The aim of this part of the work was to locate the biaxial strain in the (001) plane for which the mean nearest-neighbour distance of Al3In2As4P (Imm2) equals 2.478 Å within a tolerance of 0.001 Å. The calculations were carried out with MACE-MPA-0+D3(BJ) in MACE 0.3.16. Since runs are possible only at 0, +1, +2 and +3 %, the answer is restricted to these values.

The first calculation, at 0 %, gives 2.472 Å. It is known that stretching a crystal usually moves its atoms apart. As the current result was too low, this pointed to +1 % as the next setting, and the run there gave 2.478 Å. This value lies within the tolerance, so the search was complete after two runs.